Which of 9 crystals that contain tin has a lattice thermal conductivity at 300 K of 23.09 W/(m K), within 1.00 W/(m K)? We calculate the lattice thermal conductivity at 300 K with PBEsol in the unnamed plane-wave code, one candidate at a time. We know the transverse speed of sound of each candidate from earlier calculations, and the table shows these values.

| candidate | structure | transverse speed of sound (km/s) |
|---|---|---|
| SnPb3Te2Se2 | R3m | 1.920 |
| Si4Sn | C2/m | 3.812 |
| Ge11Sn3 | R3m | 2.581 |
| SnO2 | Pbcn | 3.416 |
| GeSn3O8 | C2/m | 3.780 |
| MgAg2SnSe4 | I-42m | 1.559 |
| ZnSnAsP | I2_12_12_1 | 2.670 |
| SiGeSn2O8 | Cmmm | 4.325 |
| Hf2SiSnO8 | Immm | 3.577 |

To choose among the candidates, the search uses what earlier results show for crystals that contain tin, namely that a higher transverse speed of sound mostly comes with a higher lattice thermal conductivity at 300 K.

For Si4Sn, the first candidate, the calculated lattice thermal conductivity at 300 K is 30.67 W/(m K). This is too high, so the next candidate has a lower transverse speed of sound: Hf2SiSnO8, with 3.577 km/s. It gives 11.91 W/(m K). From a straight line through the last two results, the target corresponds to a transverse speed of sound of about 3.717 km/s. Of the crystals left, GeSn3O8 (3.780 km/s) fits best and returns 22.25 W/(m K). With this result, the search has found the crystal it needs.